The task was to find the strain along [0001] under uniaxial stress that brought the band gap of Si7PbC8 (P3m1) to 0.31 eV, within 0.01 eV. Calculations were done with r2SCAN in VASP 6.6.1. Before these calculations, the crystal structures were relaxed with LDA. The available runs covered -0.75, 0, +0.75 and +1.5 % and no other settings.

A first run at −0.75 % gave 0.37 eV.

Because the first run, at an extreme setting, already gave a value that was too high, the search could only move in one direction. +0.75 % came next and gave 0.31 eV.

The value was within the tolerance, which ended the search.